## Search for the pressure that gives CaTiO3 (cubic perovskite) a target volume per atom

At which pressure does CaTiO3 (cubic perovskite) have a volume per atom of 11.39 Å³? A deviation of up to 0.02 Å³ is accepted. The search uses LAK calculations run in VASP. Calculations can be performed at 0, 1.5, 3 and 6 GPa and at no other setting.

The first setting is 3 GPa. It yields 11.55 Å³. The last result was too high. It follows from physics that pressure lowers the volume per atom. The search accordingly proceeds to 6 GPa. The run gives 11.38 Å³. This lies within the tolerance. The search ends after two runs. Interpolation between the runs places the exact value of 11.39 Å³ at about 5.82 GPa.